Target: a density of 10.7 g/cm³ ± 0.1 g/cm³ for LuCo3B2 (P6/mmm). Setting varied: share of Co replaced by Ru. Method: PBEsol, run in GPAW. Only the settings 0, 16.7, 50, 83.3 and 100 % are available for runs.

Starting at 16.7 %, the result is 10.2 g/cm³. Since the value is too low and the direction is not yet known, the next run is at 0 %. It gives 10.0 g/cm³.

By a straight line through the last two points, the target lies at about 58 %. 50 % is nearest and gives 10.4 g/cm³. A straight line through the last two runs reaches the target at about 87 %. The nearest available setting is 83.3 %, which gives 10.7 g/cm³. The target 10.7 g/cm³ is met within the tolerance, and the search ends.

The runs above, listed in the order in which they were carried out:

```
share replaced (%),density (g/cm³)
16.7,10.2
0,10.0
50,10.4
83.3,10.7
```